**Searching crystals that contain lead for a chosen band gap**

The task is to find which of 17 crystals that contain lead has a band gap of 5.620 eV, within 0.100 eV. We shall calculate the band gap with PBEsol in GPAW, taking one candidate after another. A separate method, LDA, was used to relax the crystal structures before these calculations were run.

The table below lists the mean atomic mass of each candidate, which is already known.

| candidate | structure | mean atomic mass (u) |
|---|---|---|
| SrHfTiPbO6 | I-4 | 62 |
| LiLaTi4Pb2O12 | I4/mmm | 47 |
| NbInPb2O6 | P4/mmm | 72 |
| CaPt3PbO8 | R3m | 74 |
| HfTiPb2O6 | I4/m | 74 |
| La2SnPbO6 | R3 | 70 |
| BaPbO3 | cubic perovskite | 79 |
| AgPtPb | Imma | 170 |
| BaZr2PbO6 | Pmm2 | 62 |
| CoAuPb4 | I422 | 181 |
| TiSnPb2O6 | P4/mmm | 68 |
| ZrSnPb2S2O4 | I4/m | 75 |
| SiPbF6 | R-3 | 44 |
| SiGe2Pb | P2 | 95 |
| MgAg2Pt2Pb | Imm2 | 140 |
| TiSnPb2O6 | I4/m | 68 |
| BaSn2PbO6 | P4/mmm | 68 |

Among crystals that contain lead, a higher mean atomic mass has mostly gone with a smaller band gap in earlier results, and this helps us decide what to try next. First, ZrSnPb2S2O4: the calculation gives 0.991 eV. Since the value is too low, we look for a lower mean atomic mass. SiPbF6 has 44 u, and its result is 5.592 eV. SiPbF6 meets the target with 5.592 eV.